Here is the search for a band gap of 4.26 eV, within 0.20 eV, among 11 crystals of four elements. The band gap was calculated for one candidate at a time, with PBE+D3(BJ) in SIESTA 5.4.2. These calculations start from structures relaxed earlier with PBEsol. We already have the mean atomic mass for all of them, as listed here.

| candidate | mean atomic mass (u) |
|---|---|
| Al4Sb2AsP (R3m) | 57.2 |
| Mg3ZnSi4O12 (C2) | 22.1 |
| Be2CdHgS4 (P3m1) | 57.4 |
| K2TlAgF6 (Fm-3m) | 50.4 |
| Cs4SnPb3Cl12 (Im-3m) | 84.9 |
| Al2Ga2InP5 (Pm) | 46.3 |
| Al8Sb4As3P (R3m) | 59.9 |
| GaIn7Sb2As6 (Pm) | 97.9 |
| MgCd2HgTe4 (Pm) | 120.0 |
| Ba2CaB2O6 (C2/m) | 39.3 |
| Al3SbAsP (Cm) | 51.4 |

Within crystals of four elements, earlier results point to a smaller band gap for those with a higher mean atomic mass in most cases, so I used that as a guide.

First up was Al2Ga2InP5, at 1.37 eV. With the result too low, I turned to Mg3ZnSi4O12, which has a lower mean atomic mass (22.1 u), and obtained 4.27 eV. This crystal fits the target, so no further candidates needed checking.